## Lattice parameter a of PtTe2 (CdI2 type) as a function of share of Pt replaced by Sn

At which share of Pt replaced by Sn does the lattice parameter a of PtTe2 (CdI2 type) come to 4.28 Å, within 0.01 Å? Calculations with PBEsol in VASP 6.6.1 are used to answer this. Results can be obtained for 0, 25, 50, 75 and 100 %, and for no setting in between or beyond.

At 75 %, the first calculation gives 4.20 Å. The result lies below the target. With only one run the trend is unknown, so 100 % is tried next and gives 4.28 Å. With 4.28 Å at 100 %, the target is reached. In total, two runs were needed.